This search goes through 11 crystals of space group R3m for a maximum zone-centre phonon frequency without LO shift of 294 cm⁻¹, within 10 cm⁻¹. MACE-MPA-0+D3(BJ) calculations in MACE 0.3.16 treat one candidate at a time.

Candidates with their known mean atomic mass:

| candidate | mean atomic mass (u) |
|---|---|
| MgScGaO4 | 29.0 |
| Al2SbAs | 62.7 |
| Mg2PbI6 | 113.0 |
| LiBrO3 | 27.0 |
| Y2GaInN4 | 52.3 |
| YSc3InN5 | 40.9 |
| In2SeS | 85.2 |
| Ga2SeS | 62.6 |
| InSe | 96.9 |
| Al2SeS | 41.2 |
| Al6GaSb7 | 77.4 |

Earlier results for crystals of space group R3m show that those with a higher mean atomic mass mostly have a lower maximum zone-centre phonon frequency without LO shift. This guides the choice of candidate. The search starts with Y2GaInN4, which gives 541 cm⁻¹. The result exceeds the target, so a crystal with a higher mean atomic mass follows. InSe, with 96.9 u, gives 222 cm⁻¹. Linear estimate: a mean atomic mass of about 86.8 u. Nearest remaining candidate: In2SeS, at 85.2 u. Result: 273 cm⁻¹. By a straight line through the two latest results, the target lies near a mean atomic mass of 80.4 u. Al6GaSb7, at 77.4 u, is nearest and gives 299 cm⁻¹. The result lies within the tolerance, so this is the crystal being sought.